**Search of crystals of space group P6_3/mmc that contain arsenic for a wanted maximum zone-centre phonon frequency without LO shift**

The question was which of 9 crystals of space group P6_3/mmc that contain arsenic has a maximum zone-centre phonon frequency without LO shift of 227 cm⁻¹, within 2 cm⁻¹. The maximum zone-centre phonon frequency without LO shift was calculated with PET-OMat-S in UPET, for one candidate at a time. From earlier calculations, the following values of mean nearest-neighbour distance are available for the candidates:

```
candidate  mean nearest-neighbour distance (Å)
MoAs                                    2.5549
CeIrAs                                  2.7004
SrAuAs                                  2.8711
SrPtAs                                  2.7791
CaCuAs                                  2.6560
ZrAs                                    2.7123
Na3As                                   2.9662
SrRhAs                                  2.7383
SrIrAs                                  2.7407
```

For crystals of space group P6_3/mmc that contain arsenic, a larger mean nearest-neighbour distance has been found in earlier results to go mostly with a lower maximum zone-centre phonon frequency without LO shift. The choice was guided by this.

The first candidate taken was SrAuAs, and its maximum zone-centre phonon frequency without LO shift came out as 150 cm⁻¹. Too low, so the search moved to a smaller mean nearest-neighbour distance, choosing CaCuAs at 2.6560 Å. It gave 238 cm⁻¹. A straight line through the last two results puts the target at a mean nearest-neighbour distance of about 2.6829 Å. Of the candidates left, CeIrAs comes nearest (2.7004 Å), and it gave 228 cm⁻¹. After three runs, CeIrAs was found to meet the target, with 228 cm⁻¹.